Among 14 crystals that contain carbon, I want one whose density is 8.2 g/cm³, within 0.3 g/cm³. I run r2SCAN in GPAW, one candidate after another. The table gives the known mean atomic mass of every candidate.

| candidate | mean atomic mass (u) |
|---|---|
| WSiC2 (P6_3mc) | 58.99 |
| Si4GeSnC6 (Cm) | 31.31 |
| Ta4SnPbC4 (P3m1) | 109.78 |
| TiTa3C4 (Cmmm) | 79.85 |
| YRe2SiC (Cmcm) | 100.28 |
| ZrVCN (R3m) | 42.05 |
| Nb5MoAs3C3 (P3m1) | 68.44 |
| MoSiC2 (P3m1) | 37.01 |
| Hf2Nb3C2N3 (Imm2) | 70.17 |
| TiNbC2 (R-3m) | 41.20 |
| Ti8CN3 (P2/m) | 36.41 |
| Si2GeSnC2 (Imm2) | 45.26 |
| HfNbWC3 (P3m1) | 81.88 |
| MnZnC2O6 (R-3) | 24.03 |

For crystals that contain carbon, I know from earlier results that the density is mostly higher when the mean atomic mass is higher. I pick candidates accordingly.

Starting with Si4GeSnC6: 4.5 g/cm³. Too low a result was obtained, and the next candidate, Nb5MoAs3C3, was picked for its higher mean atomic mass of 68.44 u. Its result is 8.0 g/cm³. This crystal meets the target. Done after two runs.